The longitudinal speed of sound is to be calculated, candidate by candidate, for 10 crystals of three elements until one matches 4.7 km/s within 0.2 km/s. All runs use PET-OMat-S in UPET. For each candidate, the mean nearest-neighbour distance is known from earlier calculations and is listed below.

\begin{tabular}{lr}
\hline
candidate & mean nearest-neighbour distance (Å) \\
\hline
HfTi7N8 (P2/m) & 2.1245 \\
Si2Ge5C (P-42m) & 2.2267 \\
TiSi3C4 (P-4m2) & 1.9168 \\
ZnHgSe2 (P-4m2) & 2.5762 \\
Ta2Nb3N5 (P-6m2) & 2.2360 \\
Cu4Ag3Rh (Pmm2) & 2.6427 \\
TiAl2Co (R3m) & 2.5803 \\
TaVC2 (P3m1) & 2.0219 \\
Mg2MnB6 (C2/m) & 1.9470 \\
Al4Sb3As (R3m) & 2.6134 \\
\hline
\end{tabular}

Among crystals of three elements, previous calculations indicate that those with a larger mean nearest-neighbour distance tend to have a lower longitudinal speed of sound. The search uses this trend.

We start with Mg2MnB6, which gives 11.1 km/s. The value is too high. Next comes Cu4Ag3Rh, with a larger mean nearest-neighbour distance of 2.6427 Å, giving 4.2 km/s. A linear estimate from the last two results places the target near a mean nearest-neighbour distance of 2.5923 Å. The closest remaining candidate, TiAl2Co at 2.5803 Å, yields 5.3 km/s. From a straight line through the latest two points, the target corresponds to a mean nearest-neighbour distance of about 2.6143 Å. We calculate Al4Sb3As (2.6134 Å), the closest match, and obtain 4.8 km/s. This is the crystal sought, and the search ends after four runs.